# Poisson's ratio of Mo (bcc) as a function of share of Mo replaced by W

We look for the share of Mo replaced by W that brings the Poisson's ratio of Mo (bcc) to 0.2918 (tolerance 0.0004), calculating with SG4 in VASP 6.6.1. Only the settings 0, 25, 50, 75 and 100 % are available for runs.

A first run at 75 % yields 0.2927.
Too high, but one run alone gives no direction. A second run at 100 % gives 0.2907.
The search ends without a match. The target of 0.2918 falls between the results of the neighbouring settings 75 % and 100 %, and both miss it by more than the tolerance. 75 % comes closest, at 0.2927. Linear interpolation puts the target near 86 %.